Which of 13 films with (11-20) faces has an ionisation energy of 6.29 eV, within 0.08 eV? The ionisation energy is calculated one candidate at a time with HSE06@PBE in GPAW. The crystal structures were relaxed beforehand with PBEsol.

Earlier calculations give the band gap for each candidate. These values are listed below.

<table>
<tr><th>candidate</th><th>crystal structure</th><th>film</th><th>band gap (eV)</th></tr>
<tr><td>YHSe(11-20)</td><td>P-6m2</td><td>3.8 Å</td><td>1.987</td></tr>
<tr><td>LiAlS2(11-20)</td><td>P3m1</td><td>11.3 Å</td><td>3.505</td></tr>
<tr><td>Mg2AsI(11-20)</td><td>R3m</td><td>8.8 Å</td><td>2.101</td></tr>
<tr><td>ZnS(11-20)</td><td>wurtzite</td><td>5.7 Å</td><td>3.992</td></tr>
<tr><td>AlGaSbAs(11-20)</td><td>P3m1</td><td>8.3 Å</td><td>1.518</td></tr>
<tr><td>Al2GaP3(11-20)</td><td>P3m1</td><td>5.8 Å</td><td>1.156</td></tr>
<tr><td>AlBAsN(11-20)</td><td>R3m</td><td>8.1 Å</td><td>1.337</td></tr>
<tr><td>AlInP2(11-20)</td><td>P3m1</td><td>10.0 Å</td><td>2.137</td></tr>
<tr><td>CaCdF4(11-20)</td><td>R-3m</td><td>3.8 Å</td><td>6.479</td></tr>
<tr><td>ZnSiN2(11-20)</td><td>R3m</td><td>6.1 Å</td><td>2.833</td></tr>
<tr><td>Tl3AsSe3(11-20)</td><td>R3m</td><td>14.6 Å</td><td>1.342</td></tr>
<tr><td>Na4HgP2(11-20)</td><td>R-3m</td><td>5.0 Å</td><td>1.338</td></tr>
<tr><td>AlP(11-20)</td><td>wurtzite</td><td>9.7 Å</td><td>2.618</td></tr>
</table>

Among films with (11-20) faces, earlier results link a larger band gap to a higher ionisation energy in most cases. We use this to choose.

1. A first calculation on Al2GaP3(11-20) gives 6.08 eV.
2. To bring the value up, a crystal with a larger band gap is chosen. This is Tl3AsSe3(11-20) (1.342 eV), which gives 4.95 eV.
3. Contrary to the rule of thumb, the result for Tl3AsSe3(11-20) moved away from the target. The band gap is not the only factor here. We go on. To bring the value up, a crystal with a larger band gap is chosen. This is ZnSiN2(11-20) (2.833 eV), which gives 6.64 eV.
4. Linear estimate: a band gap of about 2.524 eV. Nearest candidate left: AlP(11-20), with 2.618 eV. Result: 6.27 eV.

This meets the target of 6.29 eV. The search ends here.